Of 12 crystals that contain palladium, one is sought whose density of states near the Fermi level comes to 0.205 states/eV per atom, within 0.050 states/eV per atom. Each candidate is calculated in turn with PBEsol in Quantum ESPRESSO.

Earlier calculations give the volume per atom of each candidate:

| candidate | structure | volume per atom (Å³) |
|---|---|---|
| PdSe | P4_2/mmc | 21.5 |
| PdGe | Pnma | 15.8 |
| Fe2CoPd | Pmmm | 12.2 |
| Cu2PdSn | F-43m | 14.6 |
| Y2InPdGe4 | P4/mmm | 19.3 |
| AgPd3 | Cmmm | 15.0 |
| CoNi2Pd | P-6m2 | 11.7 |
| AlPd | CsCl type | 14.1 |
| PdPt3 | R-3m | 14.9 |
| Pd2SiGe | P2_1/m | 15.2 |
| NiPd3 | C2/c | 13.7 |
| CoNiPdPt | Pmmm | 12.8 |

The search is guided by a trend seen in earlier results for crystals that contain palladium: where the volume per atom is larger, the density of states near the Fermi level is mostly lower.

1. The first candidate is Fe2CoPd, with a density of states near the Fermi level of 1.014 states/eV per atom.
2. Too high, so the search moves to a larger volume per atom. The choice is PdGe, with 15.8 Å³, which gives 0.238 states/eV per atom.

This is the crystal that was looked for, and the search stops here.